Among 12 films with (010) faces, we look for an ionisation energy of 3.445 eV within 0.200 eV, computing each candidate with PBE in Quantum ESPRESSO.

Earlier calculations give the mean nearest-neighbour distance for every candidate, as the following table shows.

```
candidate	crystal structure	film	mean nearest-neighbour distance (Å)
Si2GeN4(010)	P2_1/m	7.5 Å	1.72
In2O3(010)	Pbcn	5.6 Å	2.10
Ga3AlN4(010)	Cm	8.0 Å	1.89
MgZn2CdO4(010)	Cm	6.8 Å	1.96
TiGeO4(010)	Cmmm	13.0 Å	1.88
ScAl3N4(010)	Cm	4.8 Å	1.86
BaCSNCl(010)	P2_1/m	9.3 Å	1.97
Sc4AlInN6(010)	Cmmm	20.2 Å	2.16
LuTaO4(010)	C2/c	16.3 Å	1.94
Ba2Sn(010)	Pnma	11.4 Å	3.48
ZnHg2Te3(010)	Imm2	13.8 Å	2.74
Sc2AlInN4(010)	C2/m	4.8 Å	2.03
```

Among films with (010) faces, a larger mean nearest-neighbour distance has mostly gone together with a lower ionisation energy in earlier results, and the search makes use of this. Candidate one is Si2GeN4(010), which yields 5.827 eV. This is too high, so we take a crystal with a larger mean nearest-neighbour distance next: ZnHg2Te3(010), whose mean nearest-neighbour distance is 2.74 Å. It gives 4.990 eV. The result lies above the target. We move to a larger mean nearest-neighbour distance and choose Ba2Sn(010) (3.48 Å), which yields 2.441 eV. After three runs, we stop the search. Judging from the results and the rule that guides the search, the wanted crystal has a mean nearest-neighbour distance between 2.74 Å and 3.48 Å. No remaining candidate has a mean nearest-neighbour distance in this interval. Of the computed crystals, Ba2Sn(010) comes closest, with 2.441 eV.